This search looked for the biaxial strain in the (001) plane that gave NbP (I4_1md) an in-plane stress of −7.172 GPa, within 0.800 GPa. The in-plane stress was calculated with PBEsol, using SIESTA 5.4.2. Runs were possible only at the settings -2, -1, +1 and +2 %, so the calculations were limited to these values.

The search began at −1 %, with a result of −3.793 GPa. At this point the value was too high. From physics, more stretching needs more tensile stress. Following this, −2 % was run next and gave −7.689 GPa. The result was within the tolerance, and the search ended here after two runs. By interpolating between the runs, I estimated that exactly −7.172 GPa would be reached at about −1.87 %.